## Finding the pressure that gives BaS (rock salt) a chosen band gap

We ask at which pressure the band gap of BaS (rock salt) reaches 3.59 eV, within 0.01 eV, and answer with G0W0@LDA calculations in ABINIT. The calculations start from crystal structures that r2SCAN has already relaxed. We treat the settings as a discrete list: 0, 1, 2 and 3 GPa. A run at any value outside this list is not possible.

A first calculation at 0 GPa gives 3.63 eV. Our first choice is the setting at one end of the range, and the result is too high. Only one side is left to search. We continue with 2 GPa, which gives 3.56 eV. The last two runs, joined by a straight line, put the target at about 1.1 GPa. We take 1 GPa as the nearest setting and find 3.59 eV. That value lies close enough to the target, 3.59 eV, and we stop after three runs.

We now collect the runs above in one table, keeping the order in which they ran.

| pressure (GPa) | band gap (eV) |
|---|---|
| 0 | 3.63 |
| 2 | 3.56 |
| 1 | 3.59 |